For AlGaIn2As4 (Pmm2), the lattice parameter c depends on the share of As replaced by P. The aim is a lattice parameter c of 5.97 Å, within 0.01 Å. We calculate it with PBE in VASP. Only the settings 0, 25, 50, 75 and 100 % can be computed. Values between them are not available.

The first setting is 50 %. It gives 5.86 Å.

This is too low. One run does not show which way to go. A second run is therefore made at 100 %. It gives 5.74 Å.

A straight line through the last two runs reaches the target at about 4 %. The nearest available setting is 0 %. It gives 5.97 Å.

At 0 %, the result of 5.97 Å is acceptable. The search is complete.